# Screening of crystals that contain germanium for a target minimum direct gap

Sought: which of 12 crystals that contain germanium has a minimum direct gap of 1.57 eV, within 0.10 eV. The minimum direct gap is calculated with LAK in VASP 6.6.1, one candidate at a time. Prior to these calculations, all structures had been relaxed with r2SCAN. For guidance, the already known mean atomic mass of every candidate is tabulated below.

| candidate | mean atomic mass (u) |
|---|---|
| K2GeBr6 (P4/mnc) | 70 |
| Si4Ge6SnPb (Pm) | 73 |
| Si7Ge (Amm2) | 34 |
| Si5Ge (P3m1) | 36 |
| GeSnO4 (P312) | 43 |
| GeO2 (P6_222) | 35 |
| Ge6TeSe5 (Cm) | 80 |
| Zn4SiGeO8 (I-4) | 35 |
| ZnGeP2 (I-42d) | 50 |
| La2MgGeO6 (P4/mmm) | 47 |
| Zr2TiGeO8 (Cm) | 36 |
| Cs2GeSnBr2Cl4 (I4/mmm) | 76 |

Among crystals that contain germanium, a higher mean atomic mass has mostly gone with a smaller minimum direct gap in earlier results. The choice is guided by this. First candidate: GeO2. Result: 4.14 eV. Too high. Next comes K2GeBr6, whose mean atomic mass is higher (70 u). Result: 1.52 eV. This crystal meets the target. The search was completed in two runs.